We need the biaxial strain in the (010) plane that brings the density of Si3SnO8 (C2/m) to 5.104 g/cm³, within 0.010 g/cm³. Runs are made with rigid-ion Morse in LAMMPS. The run grid is fixed at -2, -1, 0, +1 and +2 %. Points between these settings cannot be run.

First run, at 0 %: 4.995 g/cm³. The value so far is too low. Since stretching a crystal usually lowers its density, the next setting is -2 %. It gives 5.109 g/cm³. That meets the target of 5.104 g/cm³ within the tolerance. No further runs are needed. For reference, interpolation puts exactly 5.104 g/cm³ at about -1.91 %.